One candidate at a time, PBEsol calculations in VASP give the electron affinity of 8 sheets that contain tin, with the aim of reaching 5.03 eV within 0.03 eV. Earlier calculations give the following band gap for each of the candidates.

```
candidate,band gap (eV)
Hf2SnO6,3.444
ZnSnI6,0.914
Hf2SnSe6,0.379
HfSnS4,0.248
ZrHfTiSnS8,0.658
ZrPtSn2S8,1.066
ZrPtSnSe6,0.685
Hf2SnS6,1.021
```

Since earlier results for sheets that contain tin show that those with a larger band gap mostly have a smaller electron affinity, the band gap of each candidate offered a guide to where its electron affinity would lie.

The first result is that of Hf2SnO6: 4.63 eV. This is too low, so a crystal with a smaller band gap is next: Hf2SnS6, whose band gap is 1.021 eV. It gives 5.47 eV. This is above the target, and ZrPtSn2S8 is chosen next for its larger band gap of 1.066 eV. It yields 5.38 eV. The search stops without a match. Based on the values obtained so far, a suitable crystal would need a band gap from 1.066 eV to 3.444 eV, and no remaining candidate has one in that range. Of the crystals computed, ZrPtSn2S8 came nearest, with 5.38 eV.